A search was made among 11 crystals that contain titanium for an elastic constant C11 of 214 GPa, within 10 GPa, with each candidate calculated in turn using PBEsol in the unnamed plane-wave code. For each candidate, the formation energy obtained in earlier calculations is listed in the table that follows.

| candidate | structure | formation energy (eV/atom) |
|---|---|---|
| TiTaVN3 | P-6 | -1.33 |
| TiTaCu | P4/nmm | -0.08 |
| Ti2VCN2 | I4mm | -1.37 |
| CaTiO3 | cubic perovskite | -3.18 |
| TiV2CN2 | P-6m2 | -1.03 |
| Ti2Al5Mo | P4/mmm | -0.33 |
| Ti2Al3C4 | P6_3/mmc | -0.43 |
| Ti2CoCuSb2 | R3m | -0.36 |
| TiCo | CsCl type | -0.41 |
| TiCo2Si2 | I4/mmm | -0.69 |
| TiVGe | P4/nmm | -0.64 |

Earlier work on crystals that contain titanium had shown a general tendency for a higher formation energy to accompany a lower elastic constant C11, and the search followed this tendency. Ti2Al3C4 was calculated first, and its elastic constant C11 was found to be 416 GPa. As the value exceeded the target, the next candidate was TiTaCu, whose formation energy was higher at -0.08 eV/atom. The result was 215 GPa. The value agreed with the target of 214 GPa, so this crystal was taken as the one sought.